We wanted to find the biaxial strain in its plane at which HfSeS (single layer) had a band gap of 0.379 eV, give or take 0.010 eV. For that we ran LDA in GPAW. Only the settings -1, -0.5, 0, +0.5 and +1 % are admissible for the calculations.

We opened with a run at 0 %. It returned 0.531 eV. That was too high, and from one run we could not tell which way to move, so we ran a second one at -0.5 %. It gave 0.459 eV.

We drew a straight line through the last two points, which hit the target near -1.06 %. We ran at -1 %, the closest setting we had, and got 0.385 eV. That landed within the tolerance, which ended the search.